The question is which of 14 sheets that contain oxygen has an electron affinity of 5.3 eV, within 0.2 eV. The electron affinity is calculated with r2SCAN in VASP, one candidate at a time. Before these calculations, the structures were relaxed with PBE+D3(BJ), a different method.

For each candidate, the band gap is known from previous calculations:

```
candidate          form  band gap (eV)
TaVO5          2 layers            2.1
VClO           2 layers            0.1
SnO            4 layers            0.4
NiO2       single layer            1.7
AlClO          3 layers            6.7
Mg2H2O3        3 layers            3.5
PtO2           5 layers            1.6
LaBiS2O        2 layers            0.8
WO2            4 layers            1.2
PbO            2 layers            2.8
TeO2           2 layers            2.7
CdMoTeO6   single layer            3.5
WMoO4      single layer            1.2
ZrP2H2O6       2 layers            4.9
```

For sheets that contain oxygen, earlier results show a smaller electron affinity mostly in those with a larger band gap. The search follows this. The first candidate is LaBiS2O, with an electron affinity of 4.5 eV. The value is too low, so a smaller band gap is needed. VClO, at 0.1 eV, gives 5.4 eV. That meets the target of 5.3 eV, and the search stops after two runs.